## Searching over biaxial strain in the (111) plane for a target maximum zone-centre phonon frequency without LO shift in V3Si (Pm-3n)

For V3Si (Pm-3n) I wanted the biaxial strain in the (111) plane at which the maximum zone-centre phonon frequency without LO shift reaches 359.8 cm⁻¹, within 0.4 cm⁻¹. I searched for it with PET-MAD-S 1.6 calculations in UPET 0.3.1. The available settings are -0.5, 0, +0.5 and +1 %. No runs are possible between or beyond these values.

The first run, at 0 %, gave 361.8 cm⁻¹. The value is too high, and one run alone does not show the direction. A second run at +1 % gave 358.1 cm⁻¹. A straight line through the last two runs reaches the target at about +0.54 %. The nearest setting available is +0.5 %, and it gave 360.0 cm⁻¹. Since this lies within the tolerance, no further runs were needed. The search took three runs in total.